### Which of the crystals that contain gallium has the wanted elastic constant C13

Among 8 crystals that contain gallium, we look for one with an elastic constant C13 of 53 GPa ± 3 GPa. Candidates are calculated one by one with MACE-MPA-0 in MACE. The mean nearest-neighbour distance of each candidate is known from earlier calculations and listed below.

| candidate | structure | mean nearest-neighbour distance (Å) |
|---|---|---|
| Ga3InB4O12 | R32 | 1.515 |
| AlGaBi2O6 | R3 | 2.009 |
| GaInTe3 | R32 | 2.815 |
| YSc2Ga2N5 | R-3m | 2.223 |
| Sc5Ga2N7 | R-3m | 2.208 |
| Sc3GaCu4O8 | P-3m1 | 1.912 |
| Al2Ga6As7N | P3m1 | 2.375 |
| Al3Ga2Sb4As | R3m | 2.621 |

Earlier results for crystals that contain gallium show that those with a larger mean nearest-neighbour distance mostly have a lower elastic constant C13. This guides the choice.

1. The search starts with YSc2Ga2N5, which gives 91 GPa.
2. Since the value is too high, the next candidate has a larger mean nearest-neighbour distance: GaInTe3, with 2.815 Å. Result: 26 GPa.
3. Drawing a straight line through the last two results gives a mean nearest-neighbour distance of about 2.569 Å. The closest remaining crystal is Al3Ga2Sb4As, at 2.621 Å, with 29 GPa.
4. Too low, so next a crystal with a smaller mean nearest-neighbour distance: Al2Ga6As7N, at 2.375 Å. It gives 43 GPa.

After four runs, the search ends without a match. The results so far and the rule that guided the search put the wanted mean nearest-neighbour distance between 2.223 Å and 2.375 Å, but no untried candidate falls in that range. The closest result was that of Al2Ga6As7N, at 43 GPa.